Consider MnAlFe2 (Heusler). Calculations with PET-OMat-S in UPET are used to find the pressure at which its density equals 7.09 g/cm³, to within 0.02 g/cm³. Only the settings 0, 3, 6 and 12 GPa are open to calculation, so the search proceeds over this list alone.

Our first run is made at 0 GPa, and it gives 7.01 g/cm³.
At this stage the value is too low. It is known that pressure raises the density, and so the setting 6 GPa should bring the value closer to the target. The run gives 7.18 g/cm³.
The straight line through the two latest runs meets the target at about 2.8 GPa. Taking the nearest available setting, 3 GPa, we find 7.09 g/cm³.
The result is within the tolerance of the target, so we stop here, having made three runs.

All of the runs described above appear in the following table, kept in their original order.

```
pressure (GPa)  density (g/cm³)
0                          7.01
6                          7.18
3                          7.09
```